Sought: the biaxial strain in the (001) plane at which SrS (rock salt) has a strain normal to the plane of -0.41 %, within 0.04 %. Calculated with PBE+D3(BJ) in CP2K 2026.2. No settings other than -1.5, -0.75, +0.75 and +1.5 % are available for runs.

The search starts at -1.5 %, with a result of 0.40 %.

The current value is too high. It is known that a crystal that is stretched in a plane usually gets thinner across it. The next setting is therefore -0.75 %, giving 0.20 %.

The last two runs, joined by a straight line, put the target at about +1.54 %. The run at +1.5 %, nearest available, gives -0.40 %.

That is close enough to the target, so the search stops here.